To locate the biaxial strain in the (100) plane at which ZnGeN2 (Pna2_1) attains a density of 5.93 g/cm³ within 0.01 g/cm³, we performed PBE calculations in GPAW 26.7.0 at several settings. Runs are available at -1.5, -1, -0.5 and 0 % and at no other setting.

We begin at -0.5 %, where the calculation yields 5.89 g/cm³. As the current result is too low and stretching a crystal usually lowers its density, the search continues on the side this indicates, with -1 %. That run gives 5.93 g/cm³. This lies within the tolerance around the target of 5.93 g/cm³, so the search ends here after two runs.